# Matching a required minimum direct gap within a set of crystals that contain titanium

This entry documents a search among 14 crystals that contain titanium for a minimum direct gap of 1.77 eV (tolerance 0.09 eV), evaluating candidates individually with RPBE in GPAW.

For reference, the mean nearest-neighbour distances of the candidates, taken from earlier calculations, are as follows.

```
candidate         structure  mean nearest-neighbour distance (Å)
TiO2               I4_1/amd                                 1.96
MgTiO3     cubic perovskite                                 2.09
TiSi2O6                C222                                 1.67
HfTiPb2O6              I4/m                                 2.15
Mg2TiSiO6                R3                                 1.89
PbTiO3     cubic perovskite                                 2.17
ZrTiPb2O6              I4/m                                 2.16
TiO2               P4_2/nmc                                 1.90
SrTiO3     cubic perovskite                                 2.15
TiPb2O6                C222                                 1.94
TiGeO3     cubic perovskite                                 2.12
TiO2                 P3_221                                 1.83
TiO2                   Pa-3                                 2.02
TiSiO4                F-43m                                 1.68
```

The choice of candidate is guided by earlier results for crystals that contain titanium: where the mean nearest-neighbour distance is larger, the minimum direct gap is mostly smaller.

1. TiSi2O6 is taken first. Its minimum direct gap comes out as 4.08 eV.
2. To bring the result down, a crystal with a larger mean nearest-neighbour distance is chosen, namely TiGeO3 at 2.12 Å, and it yields 2.18 eV.
3. As the result exceeds the target, the next candidate should have a larger mean nearest-neighbour distance. PbTiO3, with 2.17 Å, yields 1.71 eV.

With this result the target of 1.77 eV is met within the tolerance, and this crystal is therefore the answer.